Among crystals that contain rubidium, one crystal with the wanted band gap

Which of 13 crystals that contain rubidium has a band gap of 9.095 eV, within 0.300 eV? The band gap is calculated with HSE03 in VASP, one candidate at a time. Relaxation of the crystal structures preceded these calculations and was carried out with PBEsol. As a guide, the following table gives the mean atomic mass of each crystal, already known.

```
candidate,mean atomic mass (u)
CsRbHfI6 (F-43m),128.70
Cs2Rb2CuIrC4 (P3m1),74.06
RbKMg2F6 (Fm-3m),28.72
RbH (rock salt),43.24
RbSr2AsBr2 (P-6m2),82.57
Rb2NaTi2AgO6 (C2),41.13
Rb2Te (antifluorite),99.51
Rb2GaAuCl6 (Fm-3m),65.03
Rb4KNaAu2O2 (P4/mmm),82.99
RbMg4ScAs4 (P2/m),52.73
CsRbZrI6 (F-43m),119.00
RbMgF3 (cubic perovskite),33.35
CsRbPtI6 (F-43m),130.54
```

For crystals that contain rubidium, earlier work suggests a general tendency: where the mean atomic mass is higher, the band gap is mostly smaller. The search makes use of this.

The search starts with Rb4KNaAu2O2, which gives 1.152 eV. The last result lies below the target, which points to a crystal with a lower mean atomic mass. RbKMg2F6, at 28.72 u, produces 9.271 eV. The result identifies this crystal as the one sought, which concludes the search.